The task is to find, among 11 crystals of space group Pmma, a crystal with a maximum atomic spin moment of 7.11 μB, within 0.20 μB. Candidates are calculated one at a time with PBE+U in VASP 6.6.1. Earlier calculations give the following values of volume per atom for the candidates.

\begin{tabular}{lr}
\hline
candidate & volume per atom (Å³) \\
\hline
EuMgAl3Co & 19.3 \\
BaVF5 & 16.0 \\
GdLuRu2C4 & 13.6 \\
RbCrIn2F10 & 15.0 \\
EuCrC3 & 15.1 \\
Gd2Ga2Ni3 & 18.1 \\
CsV3F10 & 14.2 \\
KV2InF10 & 13.9 \\
SrLuNi2O5 & 12.1 \\
GdMgIn3Pt & 22.8 \\
RbCr3F10 & 13.4 \\
\hline
\end{tabular}

As a guide, earlier data on crystals of space group Pmma show that the maximum atomic spin moment is mostly larger for those whose volume per atom is larger. Candidate 1 is GdLuRu2C4, and the result is 6.88 μB. The value lies below the target, so KV2InF10, whose volume per atom is larger at 13.9 Å³, is calculated next. It gives 1.90 μB. Against the rule of thumb, KV2InF10 moved the result away from the target. The volume per atom is therefore not the only factor, and the search goes on. With the result too low, the search turns to a larger volume per atom. GdMgIn3Pt, with 22.8 Å³, gives 6.98 μB. This lies inside the tolerance, which identifies this crystal as the one sought.